## Screening crystals that contain zinc by their effective electron mass

In this example we ask which of 11 crystals that contain zinc has an effective electron mass of 0.59 mₑ, within 0.02 mₑ. The effective electron mass is calculated for one candidate at a time, using PBEsol in GPAW. Before these calculations were made, the structures were relaxed with PBE.

For each candidate, the minimum direct gap is known from earlier calculations and is shown below.

```
candidate   structure  minimum direct gap (eV)
ZnSO4           F-43m                      4.3
ZnCdSn2O4          Pm                      0.8
ZnCdSn2O6          R3                      1.1
HfZnF6          Fm-3m                      6.6
MgZn3Te2S2       P3m1                      0.4
MgZnCd2Te4        I-4                      1.0
Zn2Cd2SeS3         Pm                      0.7
ZnSiN2         Pna2_1                      3.4
MgZn3Se4         P3m1                      1.2
ZnBe3O4          Amm2                      3.4
Mg2ZnTe2S        P3m1                      0.5
```

Among crystals that contain zinc, a larger minimum direct gap has mostly gone together with a larger effective electron mass in earlier results. This helps us decide which candidate to try next.

1. A first calculation is made for MgZn3Te2S2. The result is 0.11 mₑ.
2. Because this is too low, the next run is for ZnSO4, a crystal with a larger minimum direct gap (4.3 eV). It yields 0.51 mₑ.
3. Since the value is too low, the next candidate should have a larger minimum direct gap. We take HfZnF6 (6.6 eV) and find 0.58 mₑ.

This completes the search: HfZnF6 reaches 0.58 mₑ, which meets the target. It took three runs in all.